**Candidates for a given electron affinity from films with (11-20) faces**

This search covers 8 films with (11-20) faces. The target is an electron affinity of 0.9 eV, within 0.1 eV. PW91 calculations in SIESTA are run for one candidate at a time. All calculations start from structures that PBEsol had already relaxed. Earlier calculations give the band gap for every candidate. The following table lists them.

| candidate | crystal structure | film | band gap (eV) |
|---|---|---|---|
| Mg2Zn3Se2S3(11-20) | R3m | 3.9 Å | 3.3 |
| Hf2NiPtSn2(11-20) | R3m | 4.4 Å | 0.3 |
| PtTeSe(11-20) | P3m1 | 3.9 Å | 0.2 |
| AlBN2(11-20) | R3m | 7.1 Å | 2.0 |
| TiSiC2(11-20) | P6_3mc | 6.4 Å | 0.8 |
| Cd5SeS4(11-20) | R3m | 8.3 Å | 1.8 |
| LaYO3(11-20) | P3m1 | 3.8 Å | 3.3 |
| MgSe(11-20) | wurtzite | 8.4 Å | 3.1 |

Earlier results indicate a rule for films with (11-20) faces. Those with a larger band gap mostly show a smaller electron affinity. The search relies on this rule.

1. Candidate one is TiSiC2(11-20). Its calculated electron affinity is 3.4 eV.
2. The value is above the target. The next candidate needs a larger band gap. LaYO3(11-20) has 3.3 eV and gives 0.9 eV.

This crystal meets the requirement. The search ends after two runs.